**Which share of Zn replaced by Cd gives MgZn3O4 (Cmc2_1) the wanted lattice parameter a**

This entry tracks a search over share of Zn replaced by Cd for MgZn3O4 (Cmc2_1). The target is a lattice parameter a of 7.1704 Å within 0.0300 Å, and each run uses r2SCAN in VASP. Runs can be done at 0, 16.7, 66.7, 83.3 and 100 % only.

A first run is made at 0 % and gives 6.4910 Å. With the starting run at the edge of the range and its value too low, all remaining candidates lie on one side. Result for 16.7 %: 6.5857 Å. That step went the right way but not far enough, so the next run goes further, to 66.7 %. It gives 6.7788 Å. Right direction, too short a step. Moving on to 83.3 % gives 6.9370 Å. The value moved toward the target without reaching it. A run further along, at 100 %, returns 7.1662 Å. That is within tolerance, so the search stops here.

Runs so far, in chronological order:

```
share replaced (%)   a (Å)
0                   6.4910
16.7                6.5857
66.7                6.7788
83.3                6.9370
100                 7.1662
```